This section describes a search among 13 crystals that contain nitrogen for a minimum direct gap of 1.05 eV, within a tolerance of 0.20 eV. Each candidate was calculated in turn with RPBE as implemented in VASP 6.6.1. Before these calculations, the structures were relaxed with a different method, PBEsol. We list below the mean atomic mass of all candidates, which is known beforehand.

| candidate | structure | mean atomic mass (u) |
|---|---|---|
| Si3N4 | P31c | 20.04 |
| Si3N4 | P6_3/m | 20.04 |
| ScAlN2 | I4_1/amd | 24.99 |
| Sc5AlN6 | C2/m | 27.98 |
| Y6ScGaN8 | C2/m | 47.51 |
| InAlN2 | P3m1 | 42.45 |
| ScAlN2 | R-3m | 24.99 |
| Y6ScInN8 | C2/m | 50.33 |
| Sc5InN6 | C2/m | 35.30 |
| GaAlN2 | P3m1 | 31.18 |
| Y6ScAlN8 | C2/m | 44.84 |
| GaInN2 | P3m1 | 53.14 |
| MgSiN2 | Pna2_1 | 20.10 |

In earlier results for crystals that contain nitrogen, the mean atomic mass and the minimum direct gap mostly move in opposite directions, so that a higher mean atomic mass goes with a smaller minimum direct gap. We use this to pick candidates.

For the first candidate, Y6ScInN8, the calculation yields a minimum direct gap of 0.77 eV. Too low a value calls for a lower mean atomic mass. The next candidate is Y6ScGaN8, at 47.51 u, and it gives 0.68 eV. The rule of thumb fails for Y6ScGaN8, whose result lies further from the target. The mean atomic mass alone does not determine the outcome, so we proceed with further candidates. Since the result is too low, we moved to a lower mean atomic mass and calculated Y6ScAlN8 (44.84 u), obtaining 0.57 eV. For Y6ScAlN8, the value moved away from the target instead of toward it. Clearly the mean atomic mass is not the only factor, but the search goes on. Since the result is too low, we moved to a lower mean atomic mass and calculated InAlN2 (42.45 u), obtaining 0.72 eV. From the last two results, a straight line suggests a mean atomic mass of about 37.19 u. The nearest candidate still available is Sc5InN6, with 35.30 u, and its result is 0.99 eV. With this result, the crystal is identified after five runs.